Screening of crystals that contain beryllium by lattice thermal conductivity at 300 K

Task: among 12 crystals that contain beryllium, find one with a lattice thermal conductivity at 300 K of 17.7 W/(m K) ± 0.7 W/(m K). Candidates are calculated one by one with PET-OMat-S+D3(BJ) in UPET. The mean atomic mass, already known, is listed for each candidate:

```json
[
  {"candidate": "Zn3BeSeS3", "structure": "R3m", "mean atomic mass (u)": 47.54},
  {"candidate": "BeSe", "structure": "zinc blende", "mean atomic mass (u)": 43.99},
  {"candidate": "NaBeP", "structure": "P6_3/mmc", "mean atomic mass (u)": 20.99},
  {"candidate": "Be3CdSe4", "structure": "P-43m", "mean atomic mass (u)": 56.92},
  {"candidate": "BeCd3Se4", "structure": "P-43m", "mean atomic mass (u)": 82.77},
  {"candidate": "NaBeBi", "structure": "P6_3/mmc", "mean atomic mass (u)": 80.33},
  {"candidate": "Zn2BeTeSe2", "structure": "P3m1", "mean atomic mass (u)": 70.89},
  {"candidate": "NaBeAs", "structure": "P6_3/mmc", "mean atomic mass (u)": 35.64},
  {"candidate": "BeCdSe2", "structure": "P-4m2", "mean atomic mass (u)": 69.84},
  {"candidate": "Zn2BeS3", "structure": "R3m", "mean atomic mass (u)": 39.33},
  {"candidate": "Zn2BeSe2S", "structure": "Imm2", "mean atomic mass (u)": 54.96},
  {"candidate": "Zn2BeS3", "structure": "P3m1", "mean atomic mass (u)": 39.33}
]
```

In earlier results for crystals that contain beryllium, the lattice thermal conductivity at 300 K is mostly lower where the mean atomic mass is higher. This was taken as a guide for the search among crystals that contain beryllium. Starting with NaBeBi, a lattice thermal conductivity at 300 K of 5.2 W/(m K) is obtained. Since the result is too low, Zn2BeTeSe2 follows, its mean atomic mass being lower at 70.89 u. It gives 18.0 W/(m K). This matches the target within the tolerance, and the search ends with this crystal.